**The mean nearest-neighbour distance we want: a search through crystals of three elements**

The task is to find, among 8 crystals of three elements, one whose mean nearest-neighbour distance is 2.67 Å, within 0.03 Å. I calculate candidates one by one with PET-OMAD-S in UPET.

For each candidate, the mean atomic mass is already known. The table gives it.

```
candidate     structure  mean atomic mass (u)
TiNiGe     half-Heusler                  59.7
Nb3Al3N8           R-3m                  33.7
CaCo2O4          spinel                  31.7
Al3GaSb4          P-4m2                  79.7
Li2PdH4          I4/mmm                  17.8
YAl7N8           P4/mmm                  24.4
Mg3PN              Pnma                  23.6
Pd2PtBi3           R-3c                 172.5
```

The choice follows a trend from earlier results for crystals of three elements: a higher mean atomic mass mostly comes with a larger mean nearest-neighbour distance. For Mg3PN, the first candidate, the mean nearest-neighbour distance comes out at 2.21 Å. The value is too low. Next is Al3GaSb4, with a higher mean atomic mass of 79.7 u, and it gives 2.66 Å. That is within the tolerance, so this is the crystal the search was for.